The formation energy of crystals of space group R3m and the search for a target value

Which of 12 crystals of space group R3m has a formation energy of -0.62 eV/atom, within 0.08 eV/atom? We calculated the formation energy with SevenNet-l3i5+D3(BJ) in SevenNet 0.13.0, one candidate at a time.

For each candidate, the table gives the known mean atomic mass.

| candidate | mean atomic mass (u) |
|---|---|
| In5AsP4 | 77.29 |
| Ga3In4As7 | 85.21 |
| As2Te2S | 87.42 |
| ZnGaTlO4 | 57.64 |
| Cs2GeI3Cl3 | 91.72 |
| ZnCdSeS | 72.21 |
| ZnInTlO4 | 64.08 |
| ZnCdSe2 | 83.93 |
| GaInSe2 | 85.62 |
| ScZnInO4 | 41.31 |
| Ti3CO8 | 23.63 |
| ZnAlTlO4 | 51.53 |

We guided the choice by a trend seen in earlier results for crystals of space group R3m. Those with a higher mean atomic mass mostly show a higher formation energy.

Ti3CO8 was calculated first. It gives -2.35 eV/atom.

The value is too low. The next candidate, ZnCdSeS, has a higher mean atomic mass of 72.21 u and gives -0.64 eV/atom.

This crystal meets the target of -0.62 eV/atom, and the search ends.